### Which crystal to pick among crystals that contain aluminium for a target band gap

Using LDA in ABINIT, the band gap was calculated for one candidate at a time, to find which of 9 crystals that contain aluminium reaches 4.32 eV, within 0.10 eV. The geometries used here come from an earlier relaxation with r2SCAN, not with the method that produced the tabulated values.

The mean atomic mass of every candidate is already known and is listed below.

| candidate | structure | mean atomic mass (u) |
|---|---|---|
| YAl4N5 | I4/m | 26.69 |
| AlN | wurtzite | 20.49 |
| ScAl2GaP4 | Pm | 36.57 |
| TaCrAlC | P-3m1 | 67.98 |
| AlPb2BiO6 | Fm-3m | 74.64 |
| AlSbO4 | I-4 | 35.46 |
| Sc4AlN5 | I4/m | 27.68 |
| AlIn4Sb5 | I-4m2 | 109.51 |
| AlGaIn2AsN3 | P3m1 | 55.41 |

Among crystals that contain aluminium, a higher mean atomic mass has mostly gone with a smaller band gap in earlier results, and the search uses this.

1. A first calculation for Sc4AlN5 yields a band gap of 0.20 eV.
2. Below the target, so the search turns to a lower mean atomic mass. For AlN, with a mean atomic mass of 20.49 u, the result is 4.28 eV.

This crystal meets the target of 4.32 eV and is the one we wanted. The search took two runs.